## The ionisation energy of films that contain aluminium and a search for a target value

I have 12 films that contain aluminium to choose from and want one with an ionisation energy of 5.300 eV, within 0.070 eV. The ionisation energy is calculated with PBE in CP2K, candidate by candidate. Before these calculations, I relaxed the crystal structures with PBEsol. From earlier calculations I already know the band gap of each candidate:

```
candidate	crystal structure	film	band gap (eV)
ScAlO3(100)	C2/m	18.5 Å	4.17
MgAlInO4(11-20)	R3m	6.6 Å	1.95
AlGaCu2O4(001)	Pnnm	4.4 Å	0.79
AlGa4As5(100)	I-4	18.0 Å	0.95
Al2InAsP2(100)	Imm2	8.0 Å	1.34
Al4GaAs5(100)	Imm2	8.0 Å	1.15
Al3In2AsP4(100)	Imm2	8.0 Å	1.42
GaAl3N4(100)	Pmn2_1	6.3 Å	2.55
AlGa2Bi3(100)	I-4m2	9.0 Å	0.17
NbAlO4(100)	C2/m	11.6 Å	3.31
GaAlSb2(11-20)	P3m1	4.3 Å	1.40
InAlSb2(11-20)	R3m	9.0 Å	0.77
```

For films that contain aluminium, earlier results suggest that the ionisation energy is mostly higher where the band gap is larger. I let this guide the search.

1. My first calculation is for NbAlO4(100), and it gives 7.774 eV.
2. To bring the value down, I go to a crystal with a smaller band gap: AlGa2Bi3(100) (0.17 eV). It gives 4.087 eV.
3. Fitting a straight line through the two latest results, I estimate a band gap of about 1.20 eV. No remaining crystal is closer than Al4GaAs5(100), with 1.15 eV, which gives 5.320 eV.

This is the crystal I was looking for, so the search ends here.